Locating a given longitudinal speed of sound among crystals that contain silicon

The question considered is which of 15 crystals that contain silicon reaches a longitudinal speed of sound of 6.734 km/s, with a tolerance of 0.100 km/s. The longitudinal speed of sound is computed candidate by candidate, with r2SCAN in VASP 6.6.1.

For reference, the volumes per atom of the candidates, taken from earlier calculations, are as follows.

| candidate | structure | volume per atom (Å³) |
|---|---|---|
| Mg4SiGe | P4/mmm | 21.2 |
| SiGe2 | C2/m | 21.8 |
| Ga4Si2SeS | I-4 | 22.3 |
| Cd2SiGeP4 | I-4 | 21.8 |
| AlSiCN | P3m1 | 10.4 |
| ZrPtSi | Pnma | 16.4 |
| MoSi2 | I4/mmm | 13.4 |
| CaSi2 | P4_332 | 21.4 |
| Ca6Si2SO | C2/m | 24.4 |
| TiTaSi2 | P4/mmm | 16.7 |
| Si3Sn | P-4m2 | 23.5 |
| Mg8SiGe3 | Pm-3m | 21.4 |
| TaSi2 | P6_422 | 14.4 |
| NbSiAs | P4/nmm | 16.2 |
| SiGe2Pb | P-4m2 | 26.0 |

Earlier results for crystals that contain silicon show that those with a larger volume per atom mostly have a lower longitudinal speed of sound. This guides the choice of the next candidate. The first calculation, for MoSi2, yields 8.736 km/s. To bring the result down, a crystal with a larger volume per atom is chosen, namely TiTaSi2 at 16.7 Å³, and it yields 5.551 km/s. A straight line through the last two results puts the target at a volume per atom of about 15.5 Å³. Of the remaining candidates, NbSiAs comes nearest (16.2 Å³) and gives 6.554 km/s. This result is too low. A crystal with a smaller volume per atom is therefore next. This is TaSi2, with a volume per atom of 14.4 Å³. It gives 6.668 km/s. This crystal is the one that was sought, and the search ends here.